The question addressed here is the pressure needed for the longitudinal speed of sound of Al2Cu (I4/mcm) to reach 6.31 km/s within 0.02 km/s. It is answered by PBEsol calculations run in VASP. Calculations are available only at 0, 1.5, 3 and 6 GPa.

Beginning at 0 GPa, the calculation returns 6.09 km/s. A value that is too low at the extreme setting of the range leaves only one direction open. The search continued with 3 GPa and obtained 6.32 km/s. This satisfies the tolerance around the target 6.31 km/s, and the search concludes after two runs. By interpolation between the runs, the setting for exactly 6.31 km/s is about 2.87 GPa.